**Searching crystals with the Heusler structure for a given mean nearest-neighbour distance**

Problem: which of the 10 crystals with the Heusler structure has a mean nearest-neighbour distance of 2.698 Å, to within 0.010 Å? The mean nearest-neighbour distance is calculated with LDA in GPAW 26.7.0, one candidate at a time. The table gives the known mean atomic mass of each candidate.

| candidate | mean atomic mass (u) |
|---|---|
| ScAlNi2 | 47 |
| MgCdAg2 | 88 |
| AgAuPd2 | 129 |
| Li2AgBi | 83 |
| ScInCu2 | 72 |
| LiAl2Pt | 64 |
| ScInNi2 | 69 |
| Ga2CuIr | 99 |
| ScGaNi2 | 58 |
| ScPt2Sn | 138 |

Earlier results suggest that, for crystals with the Heusler structure, a higher mean atomic mass usually comes with a larger mean nearest-neighbour distance, so we choose accordingly.

The calculation for ScInNi2, taken first, gives 2.643 Å. Too low, so Li2AgBi is tried next, with its higher mean atomic mass of 83 u. Result: 2.820 Å. The linear estimate for the mean atomic mass is about 73 u. The nearest candidate left is ScInCu2 (72 u), giving 2.699 Å. The result agrees with the target of 2.698 Å within the tolerance, so this is the crystal sought.